### Finding the strain along [111] under uniaxial stress that gives BaTe (rock salt) a chosen mean nearest-neighbour distance

At which strain along [111] under uniaxial stress does the mean nearest-neighbour distance of BaTe (rock salt) come to 3.482 Å, within 0.001 Å? I answered this with calculations using PBEsol in VASP. Only -4.5, -3, -1.5 and 0 % can be used as settings.

At 0 %, the first calculation yields 3.484 Å. I found the value to be too high. As stretching a crystal usually moves its atoms apart, the next setting to try was −1.5 %, and it gave 3.479 Å. Between the neighbouring settings −1.5 % and 0 % the result crosses the target of 3.482 Å, but neither run falls within the tolerance. Of the two, 0 % is closer, at 3.484 Å. Interpolating linearly, I estimate that the target would be reached at about −0.6 %.